Matching a set band gap among crystals of space group Cm

Target: a band gap of 2.4 eV, within 0.2 eV, among 12 crystals of space group Cm. Candidates are run one by one with HSEsol in VASP 6.6.1. The structures used here were relaxed with r2SCAN in advance. The table gives the known mean atomic mass for every candidate.

| candidate | mean atomic mass (u) |
|---|---|
| MgCdO2 | 42.2 |
| BaSrTi2O6 | 41.7 |
| AlGa2In3Sb6 | 103.5 |
| AlGa2In3P6 | 58.1 |
| AlGa6InN8 | 42.0 |
| ScAl2Ga2InN6 | 36.4 |
| Y3Sc2In3N8 | 50.8 |
| Sc2SiGeO7 | 27.5 |
| Lu2NbAlO7 | 52.9 |
| Y2SiGeO7 | 35.5 |
| AlGa2In3As6 | 80.0 |
| Ga4Sb3As | 89.9 |

The choice is guided by earlier results for crystals of space group Cm: where the mean atomic mass is higher, the band gap is mostly smaller. First: Y3Sc2In3N8, with a band gap of 2.1 eV. Too low. Next comes MgCdO2, with a lower mean atomic mass of 42.2 u, giving 2.3 eV. This is the crystal the search was for, and no further candidate is checked.